Calculations with PBE+D3(BJ) in the unnamed code were used to find, among 14 sheets that contain selenium, one whose minimum direct gap is 0.63 eV, within 0.04 eV. One candidate was calculated at a time.

The table below gives the mean nearest-neighbour distance for each candidate, as obtained in earlier calculations.

| candidate | form | mean nearest-neighbour distance (Å) |
|---|---|---|
| GaInSeS | 3 layers | 2.51 |
| Sb4Se3S3 | 2 layers | 2.72 |
| GaIn2Se3 | 2 layers | 2.53 |
| AgBiP2Se6 | 4 layers | 2.34 |
| Sb2Se3 | 4 layers | 2.68 |
| Bi3SbTe3Se3 | 2 layers | 2.92 |
| Ga3InSe4 | 3 layers | 2.49 |
| In2Se3 | single layer | 2.61 |
| In4TeSe2S | 2 layers | 2.64 |
| BiSb3Te4Se2 | single layer | 2.98 |
| In2TeSe | 3 layers | 2.75 |
| Bi3Sb3Te5Se4 | single layer | 2.95 |
| GeSnSe3S | 4 layers | 2.54 |
| Mo3TeSeS4 | 2 layers | 2.45 |

Earlier results for sheets that contain selenium show that those with a larger mean nearest-neighbour distance mostly have a smaller minimum direct gap, and this was used to guide the choice of candidates.

A value of 1.17 eV was obtained for Mo3TeSeS4, the first candidate. The result exceeded the target, and In2TeSe, whose mean nearest-neighbour distance was 2.75 Å, was chosen for its larger mean nearest-neighbour distance. It gave 0.60 eV. The tolerance is met, so this is the crystal that was being looked for.